The density of GaAgH4O4 (P2/m) is to be brought to 4.76 g/cm³, within 0.02 g/cm³. The required pressure is found by runs with PBE+D3(BJ), done in VASP. The runs are limited to 0, 1, 2 and 3 GPa.

The starting point is 0 GPa. There, 4.45 g/cm³ is found.

The present value is too low. The side to search is set by a known relation: pressure raises the density. Accordingly 1 GPa is used. It yields 4.57 g/cm³.

The target is placed at about 2.6 GPa by a straight line through the last two runs. The run at 3 GPa, the nearest setting, gives 4.77 g/cm³.

The target of 4.76 g/cm³ is therefore reached within the tolerance. The search stops here.